The maximum gap near the Fermi level is to be calculated, candidate by candidate, for 14 point defects in crystals that contain silicon until one matches 1.502 eV within 0.090 eV. All runs use PBEsol in GPAW 26.7.0. Below, each candidate is given with its distance to the site's neighbours from prior calculations.

```
candidate,crystal structure,defect,mean distance to neighbours (Å)
Be2SiGeAs4,I-4,"S-doped, cell of 32 atoms",2.295
Si5SnC6,Cm,8.33% B,2.009
SiC3,P3m1,"As-doped, cell of 36 atoms",1.871
Cs2SiF6,Fm-3m,"Ga-doped, cell of 36 atoms",1.923
Si3Ge2,Imm2,"P-doped, cell of 30 atoms",2.363
SiGe3O8,C2,6.25% Cl,2.501
Si7Ge,I-42m,"Sb-doped, cell of 32 atoms",2.565
Si4SnC5,P3m1,"Sc-doped, cell of 40 atoms",2.114
Si6GeC5,R3,"As-doped, cell of 48 atoms",2.262
Si3Ge5,Cm,"Al-doped, cell of 32 atoms",2.460
Si2GeSnO8,Immm,25% Al,1.905
Si9Ge,I-4,"As-doped, cell of 40 atoms",2.433
Si3Ge,Pmma,25% P,2.328
Si5Ge3,Pmm2,"Sn-doped, cell of 32 atoms",2.547
```

For point defects in crystals that contain silicon, a smaller maximum gap near the Fermi level has mostly been found together with a larger distance to the site's neighbours, and the selection relies on this.

First, Sb-doped Si7Ge is calculated, yielding 0.355 eV.

Since the value lies below the target, we choose As-doped Si9Ge, a crystal with a smaller distance to the site's neighbours (2.433 Å). It returns 0.461 eV.

The value is too low. Next comes S-doped Be2SiGeAs4, with a smaller distance to the site's neighbours of 2.295 Å, giving 0.345 eV.

The result for S-doped Be2SiGeAs4 moved away from the target, against the rule of thumb, so distance to the site's neighbours does not account for everything. To raise the result, the search moves to a smaller distance to the site's neighbours with Si5SnC6 with 8.33% B (2.009 Å), which gives 1.564 eV.

With the target of 1.502 eV met, this crystal is the one sought, found after four runs.